At which strain along [001] under uniaxial stress does the maximum zone-centre phonon frequency without LO shift of TiSi (Cmmm) reach 393.44 cm⁻¹, within 0.80 cm⁻¹? Calculations with MACE-MPA-0 in MACE answer this. Runs are available only at -3.6, -2.4, -1.2 and 0 %.

At 0 %, the first result is 375.99 cm⁻¹.

With the extreme setting, the first result was too low. The search therefore continued on the one remaining side with -2.4 %, which gave 391.86 cm⁻¹.

Continuing in the same direction, the next run at -3.6 % gives 393.82 cm⁻¹.

The value is close enough to the target, so no further run is needed. The search took three runs.